The question is which of 10 crystals that contain nickel has a maximum instantaneous d-shell moment of 1.70 μB, within 0.08 μB. The maximum instantaneous d-shell moment is calculated for one candidate at a time with PBEsol+DMFT in w2dynamics 1.1.5 on the bands of Quantum ESPRESSO 7.5. These calculations start from structures that had already been relaxed with PBEsol. DMFT describes the paramagnet at 600 K. Here are the values of maximum lasting d-shell moment for the candidates, all from earlier calculations:

\begin{tabular}{lr}
\hline
candidate & max. lasting moment of a d shell (μB) \\
\hline
AlNiCuIr (Pmmm) & 0.074 \\
Al7Co3Ni2Pt2 (P2/m) & 0.384 \\
AlCoNiIr (Pmmm) & 0.710 \\
Ni2PtRu3 (Pmma) & 0.260 \\
MnGaNi (P6\_3/mmc) & 3.161 \\
La2MnNiO6 (R-3) & 2.963 \\
NiO (R-3m) & 1.878 \\
Mn4Co3Ni (P4/mmm) & 3.367 \\
FeCo2Ni (P4/mmm) & 2.079 \\
Cr5Ni (Cmmm) & 0.571 \\
\hline
\end{tabular}

In earlier results for crystals that contain nickel, those with a larger maximum lasting d-shell moment have mostly had a larger maximum instantaneous d-shell moment as well, and this guides the choice here. First up is Mn4Co3Ni, with a result of 3.56 μB. That is too high, so the next candidate should have a maximum lasting d-shell moment that is smaller: AlCoNiIr, with 0.710 μB. It gives 1.57 μB. The result is too low, so a crystal whose maximum lasting d-shell moment is larger comes next. That is NiO (1.878 μB), which gives 1.91 μB. Unfortunately this one ends without a hit. Every result so far, read together with the rule that steered the search, points to a maximum lasting d-shell moment between 0.710 μB and 1.878 μB, and none of the candidates we haven't tried yet lies in that range. For the record, AlCoNiIr came closest to 1.70 μB with 1.57 μB.